CsSrBr3 (P1): finding the right pressure for a target mean nearest-neighbour distance

This search looks for the pressure that brings the mean nearest-neighbour distance of CsSrBr3 (P1) to 3.158 Å (tolerance 0.008 Å). Calculations use PBE in VASP 6.6.1. The available settings are limited to 0, 1, 2 and 4 GPa, and the answer must be sought among these.

Starting point 0 GPa, result 3.239 Å. The value so far is too high. Since pressure usually brings the atoms closer together, the next run uses 1 GPa, which gives 3.193 Å. From a straight line through the two latest results, the target should be near 1.8 GPa. At 2 GPa, the closest option, the result is 3.158 Å. That is within the tolerance, so the search stops here after three runs.